Calculations with PBEsol in VASP are used to find the share of Ag replaced by Au that brings the volume per atom of Ag (fcc) to 16.61 Å³ within 0.02 Å³. Calculations are available only at the following settings: 0, 25, 50, 75 and 100 %.

The search begins at 50 %, which gives 16.74 Å³. Since the result exceeds the target and the direction is not yet known, a further run is made at 75 %, giving 16.85 Å³.

A linear estimate from the last two runs places the target near 20 %. The run is therefore made at 25 %, the closest available setting, and gives 16.67 Å³. Drawing a straight line through the two most recent results gives an estimate of about 8 %. At 0 %, the nearest setting available, the value is 16.62 Å³. This meets the tolerance, and the search is complete after four runs.